# Finding the share of Zr replaced by Hf that gives ZrC (rock salt) a target density

Task: find the share of Zr replaced by Hf at which the density of ZrC (rock salt) reaches 7.3 g/cm³, within 0.3 g/cm³. Each run calculates the density with PET-OMAD-S in UPET 0.3.1. Runs are possible only at 0, 25, 50, 75 and 100 %.

The first run, at 0 %, gives 6.7 g/cm³. The value from the first run, made at an end of the range, is too low. The settings left all lie on one side. The next run uses 50 % and yields 9.8 g/cm³. The target lies between the results at 0 % and 50 %, so the next run is at 25 %, between them. It gives 8.2 g/cm³. The target 7.3 g/cm³ lies between the results for the neighbouring settings 0 % and 25 %, but neither is within the tolerance. The closest is 0 %, with 6.7 g/cm³. A straight line between the two results reaches the target at about 10 %.